Calculations with r2SCAN in GPAW were used to determine the share of Zn replaced by Cd for which MgZnO2 (Pm) reaches a formation energy of -1.954 eV/atom, within 0.010 eV/atom. Calculations are available only at 0, 33.3, 66.7 and 100 %, so the answer is limited to these settings.

We started at 33.3 %, which gives -2.128 eV/atom. As the result is too low and the direction is not yet known, a second run at 100 % followed, giving -1.952 eV/atom. That is close enough to the target, -1.954 eV/atom, and the search stops here after two runs. An interpolation between the runs puts the point of exactly -1.954 eV/atom near 99.2 %.